### Looking through crystals of the Cu3Au type that contain palladium for a given volume per atom

The question is which of 11 crystals of the Cu3Au type that contain palladium has a volume per atom of 15.7 Å³, within 0.1 Å³. We calculate the volume per atom with PET-OMAD-S in UPET 0.3.1, one candidate at a time.

We start with the mean atomic mass, which is known for all of them.

\begin{tabular}{lr}
\hline
candidate & mean atomic mass (u) \\
\hline
MgPd3 & 85.89 \\
PdIr3 & 170.77 \\
AgPd3 & 106.78 \\
Pd3Ir & 127.87 \\
HgPd3 & 129.96 \\
CuPd3 & 95.70 \\
PdRu3 & 102.41 \\
AuPd3 & 129.06 \\
ZrPd3 & 102.62 \\
Cu3Pd & 74.26 \\
PdRh3 & 103.79 \\
\hline
\end{tabular}

Among crystals of the Cu3Au type that contain palladium, a higher mean atomic mass has mostly gone with a larger volume per atom in earlier results, so we can use the mean atomic mass as a guide.

First we calculate AuPd3. The result is 15.1 Å³.

The value is below the target, so we move to HgPd3, with its higher mean atomic mass of 129.96 u. It gives 15.7 Å³.

This result falls within the tolerance, which makes this crystal the one being looked for.